## A target longitudinal speed of sound among crystals of space group Fmm2 that contain silicon

There are 14 candidates, all crystals of space group Fmm2 that contain silicon. The goal is a longitudinal speed of sound of 5.003 km/s, with a tolerance of 0.090 km/s. Calculations use PET-OMat-S in UPET 0.3.1, one crystal at a time. For every candidate, the mean atomic mass is already known:

```
candidate,mean atomic mass (u)
Si2Ge3Sn3,79
Si2SnC,47
HfTa3Si2,130
ZrTa3Si2,115
Ti2V2Si3Ge,44
Mo10Si3Ge3,79
Ta3NbSi2,115
W2MoSi4Ge2,80
Si3Ge4SnC8,37
Ti2V2SiGe3,55
W3Si4Ge2,90
TiTa3Si2,108
W3Si5Ge,85
SiGe4Sn3C8,48
```

Earlier results for crystals of space group Fmm2 that contain silicon show a trend. Those with a higher mean atomic mass mostly have a lower longitudinal speed of sound. This guides the choice.

The opening candidate, Ti2V2Si3Ge, yields 6.587 km/s. Too high. W3Si5Ge, with a higher mean atomic mass of 85 u, comes next. It yields 6.359 km/s. The value lies above the target. A candidate with a higher mean atomic mass is needed. HfTa3Si2, at 130 u, gives 5.043 km/s. This is the crystal that was looked for. The search took three runs.